Which of 11 point defects in crystals that contain selenium has a maximum gap near the Fermi level of 1.4 eV, within 0.1 eV? Candidates are calculated one at a time, using HSE06 in VASP 6.6.1.

Earlier calculations give the change in volume per atom of each candidate:

```
candidate      crystal structure                                             defect  change in volume (%)
CdSe                    wurtzite                                           5.56% Be                 -2.84
ZnSe                 zinc blende                         Hg-doped, cell of 54 atoms                  0.97
Ga2CuAgTe2Se2                 C2                                             10% Zn                 -0.56
InAgSe2                    I-42d                          P-doped, cell of 40 atoms                 -0.90
Mo3Se4                       R-3                          I-doped, cell of 28 atoms                  1.94
ZnHgSeS                       Cm  12.5% Au, −3% biaxial strain in the (10-10) plane                  0.82
InCuSe2                    I-42d                         Pd-doped, cell of 32 atoms                 -2.16
PbSe                   rock salt                                           6.25% Na                 -1.04
Bi2SeO2                   I4/mmm                                             25% Ga                 -0.34
BeSe                 zinc blende                                            12.5% I                  4.57
MgSe                 zinc blende                         Ge-doped, cell of 54 atoms                  0.75
```

The choice is guided by earlier results for point defects in crystals that contain selenium. There, a larger change in volume per atom usually means a larger maximum gap near the Fermi level.

Candidate one is I-doped Mo3Se4. Result: 1.6 eV.

The result is too high. Next is Hg-doped ZnSe, with a smaller change in volume per atom (0.97 %). It gives 2.3 eV.

The result for Hg-doped ZnSe moved away from the target. This goes against the rule of thumb. The change in volume per atom alone does not decide the outcome. Since we are above the target, we move to a smaller change in volume per atom. The candidate is PbSe with 6.25% Na (-1.04 %), and it gives 0.7 eV.

A straight line through the last two results points to a change in volume per atom of roughly -0.16 %. Among those left, Bi2SeO2 with 25% Ga is nearest with -0.34 %. Its result is 1.5 eV.

This is the crystal sought. The search ends after four runs.